Goal for Mg2ZnO3 (P-3m1): find the biaxial strain in the (0001) plane that gives a mean nearest-neighbour distance of 2.087 Å, to within 0.003 Å. Runs are done in CP2K at the LDA level. The available settings are -2.4, -1.2, 0, +1.2 and +2.4 %, and no others can be run.

Beginning with 0 %, the value comes out at 2.098 Å.

So far the value is too high. Known from physics: stretching a crystal usually moves its atoms apart. Next run uses -1.2 % and gives 2.085 Å.

Target reached, and the search ends after two runs.